The task is to find, among 12 crystals that contain arsenic, a crystal whose band gap is 0.47 eV, within 0.03 eV. Each candidate is calculated in turn with PBE as implemented in VASP.

Values of the mean nearest-neighbour distance are already available for all candidates from earlier calculations and are summarized in the following table.

| candidate | structure | mean nearest-neighbour distance (Å) |
|---|---|---|
| Al2BiAsO6 | Pm | 1.8789 |
| KMg2Zn2AsO3 | Amm2 | 2.1148 |
| Al2In5As3P4 | R3m | 2.5388 |
| Al2In4Sb3As3 | Cm | 2.6595 |
| Li2Mg3As2Se | P4/mmm | 2.6821 |
| Al3GaSb2As2 | Fmm2 | 2.5585 |
| Ge2As2Te4S | Cm | 2.5977 |
| Al2Ga3Sb2As2P | Cm | 2.4939 |
| Li3As | P6_3/mmc | 2.5480 |
| Li2Hg2Sn2Sb3As | Fmm2 | 2.7815 |
| Ca3Zn6Bi2As3P | P31m | 2.6479 |
| TaOsAs2O8 | I-4 | 1.9592 |

In crystals that contain arsenic, as earlier results show, those with a larger mean nearest-neighbour distance mostly have a smaller band gap. The search is directed accordingly.

A first calculation for Ge2As2Te4S yields 0.15 eV.

This is too low, so a crystal with a smaller mean nearest-neighbour distance comes next: Al2Ga3Sb2As2P, whose mean nearest-neighbour distance is 2.4939 Å. It gives 0.33 eV.

Since the result is too low, the next candidate should have a smaller mean nearest-neighbour distance. We choose KMg2Zn2AsO3, with 2.1148 Å, and obtain 0.47 eV.

With this result, the crystal sought has been found, after three runs in total.